For 11 crystals of space group Imma, the volume per atom is not yet known. The crystal that reaches 8.78 Å³, within 0.40 Å³, is located by calculating the candidates successively with MACE-MPA-0+D3(BJ) in MACE.

The candidates, together with their known mean atomic mass, are as follows:

```json
[
  {"candidate": "LaZrNO2", "mean atomic mass (u)": 55.2},
  {"candidate": "LaGaO3", "mean atomic mass (u)": 51.3},
  {"candidate": "ZnSnO2", "mean atomic mass (u)": 54.0},
  {"candidate": "Si2GeN4", "mean atomic mass (u)": 26.4},
  {"candidate": "ZnAlGaO4", "mean atomic mass (u)": 32.3},
  {"candidate": "RbNbWO6", "mean atomic mass (u)": 50.9},
  {"candidate": "Ca3SiSe", "mean atomic mass (u)": 45.5},
  {"candidate": "ZnAlInO4", "mean atomic mass (u)": 38.7},
  {"candidate": "MgGa2O4", "mean atomic mass (u)": 32.5},
  {"candidate": "SrZrO3", "mean atomic mass (u)": 45.4},
  {"candidate": "Bi2BrClO2", "mean atomic mass (u)": 94.2}
]
```

The selection is guided by a trend found earlier for crystals of space group Imma: those with a higher mean atomic mass tend to have a larger volume per atom.

1. Ca3SiSe is calculated first and gives 29.26 Å³.
2. Since the value is too high, Si2GeN4 is calculated next, its mean atomic mass (26.4 u) being lower. The result is 8.82 Å³.

The search thus ends with this crystal, whose value matches the target of 8.78 Å³ within the tolerance.